Search over share of Y replaced by Hf for the target longitudinal speed of sound of YB2 (P6/mmm)

The goal is the share of Y replaced by Hf that brings the longitudinal speed of sound of YB2 (P6/mmm) to 7.7 km/s, with a tolerance of 0.1 km/s. The runs use PBEsol in Quantum ESPRESSO 7.5. Our setup supports runs at 0, 33.3, 66.7 and 100 % only.

We start at 33.3 % and obtain 8.1 km/s. This is too high, and one run does not show which way to move, so the second run goes to 100 %. It gives 7.3 km/s. From a linear estimate on the last two points, the target lies at about 67 %. The run at the nearest setting, 66.7 %, gives 7.7 km/s. With the result inside the tolerance around the target of 7.7 km/s, the search finishes after three runs.